### Workflow record: transverse strain of TiRu2WO8 (P2/m) controlled by strain along [001] under uniaxial stress

For TiRu2WO8 (P2/m), the strain along [001] under uniaxial stress was sought at which the transverse strain equalled -0.31 % to within 0.06 %. The runs used PBEsol in VASP. Only the settings -1.5, -0.75, +0.75 and +1.5 % were available for the runs.

The first run, at -1.5 %, gave 0.59 %. Because a crystal that is stretched in one direction usually shrinks across it, a result that was too high indicated which side to search next. The workflow ran +0.75 % and obtained -0.33 %. The result lay close enough to the target of -0.31 %, so the search stopped here. Interpolated between the runs, the setting for exactly -0.31 % was about +0.701 %.